## Reflectance at 589 nm of CaAg2S2 (P-3m1) as a function of pressure

For CaAg2S2 (P-3m1), the reflectance at 589 nm is to be brought to 22.79 %, within 0.10 %, by choice of pressure. Each run is a calculation with r2SCAN in VASP 6.6.1. Only the following settings are available for calculation: 0, 5, 10 and 20 GPa.

Starting at 0 GPa gives 21.60 %. The first run lies at a limit of the range, and its result is too low. Only one direction is left. The run at 10 GPa gives 22.82 %. The result lies within the tolerance, and the search stops here, after two runs. An exact value of 22.79 % corresponds, by interpolation, to about 9.75 GPa.